Which biaxial strain in the (10-10) plane brings the mean nearest-neighbour distance of Y2MnCrO6 (P-6m2) to 1.990 Å, within 0.003 Å? Calculations with PBE, done in VASP, settle this. The available settings are -2.4, -1.2, 0, +1.2 and +2.4 %. No other setting can be run.

The search starts at 0 %. The result is 2.012 Å. The value is too high. We know that stretching a crystal usually moves its atoms apart. So we move to −2.4 %. The result is 1.985 Å. The target falls between the runs at −2.4 % and 0 %. The run at −1.2 % lies between them. It gives 1.998 Å. The target 1.990 Å falls between two neighbouring settings, −2.4 % and −1.2 %. Neither result is within the tolerance. The search stops here. The nearest result comes from −2.4 % and is 1.985 Å. Interpolating linearly, the target would be reached at about −1.9 %.